Adjusting the biaxial strain in the (001) plane to set the maximum zone-centre phonon frequency without LO shift of Hf2NiPtGe2 (P-4m2)

The question here is at which biaxial strain in the (001) plane the maximum zone-centre phonon frequency without LO shift of Hf2NiPtGe2 (P-4m2) reaches 247.8 cm⁻¹, within 0.8 cm⁻¹. We answer it with PET-MAD-S 1.6 calculations in UPET. The choice is limited to -1, 0, +1 and +2 %. Runs at other settings are not possible.

The first run, at 0 %, gives 242.1 cm⁻¹. Since the result is too low and the direction is not yet known, a second run follows at +2 %, giving 230.8 cm⁻¹. Following a straight line through the last two runs leads to roughly -1.0 %. The closest available setting, -1 %, yields 247.7 cm⁻¹. That is close enough to the target of 247.8 cm⁻¹, and the search stops after three runs.

All runs from this section are summarised below, listed in the order in which they were done.

| strain (%) | max. phonon at Γ, no LO shift (cm⁻¹) |
|---|---|
| 0 | 242.1 |
| 2 | 230.8 |
| -1 | 247.7 |